### Mean nearest-neighbour distance of HfTi2NbN4 (Pmm2) as a function of pressure

The task is to find the pressure at which HfTi2NbN4 (Pmm2) has a mean nearest-neighbour distance of 2.125 Å, within 0.001 Å. The runs use PBEsol in SIESTA. The calculations can be done at 0, 1.5, 3, 4.5 and 6 GPa and at no other setting.

The first run is at 0 GPa. It gives 2.132 Å. Because pressure usually brings the atoms closer together and the current value is too high, the next setting to try is 1.5 GPa. This yields 2.129 Å.

Draw a straight line through the last two results. It meets the target at roughly 3.5 GPa. Next run: 3 GPa, giving 2.125 Å. This lies within the tolerance. The search ends.